Which of these 12 crystals of three elements comes to a volume per atom of 12.113 Å³, within 0.600 Å³? Each is calculated in turn with PBE using SIESTA. Below, the mean atomic mass is listed for each candidate. These values are already known.

```
candidate	structure	mean atomic mass (u)
TaPO4	Cmcm	46.0
TaInSe4	Cmmm	101.9
GaSbN2	P-4m2	54.9
LiGaO2	P3m1	27.2
MnCdTe2	R-3m	105.6
TiIrSi2	Pmn2_1	74.1
YTaMo4	F-43m	108.9
MgCu2O3	Cmc2_1	33.2
RbNbO3	P4mm	45.3
MgSn2O3	Cmc2_1	51.6
HfCrMo2	P2/m	105.6
ZnCr2S4	spinel	42.5
```

Within crystals of three elements, earlier results link a higher mean atomic mass to a larger volume per atom in most cases. This points the search to the next candidate.

The first candidate is TaInSe4, with a volume per atom of 26.767 Å³.

To lower the result, we choose MgCu2O3, whose mean atomic mass of 33.2 u is lower. The calculation gives 11.973 Å³.

That settles the search: this crystal is the one wanted.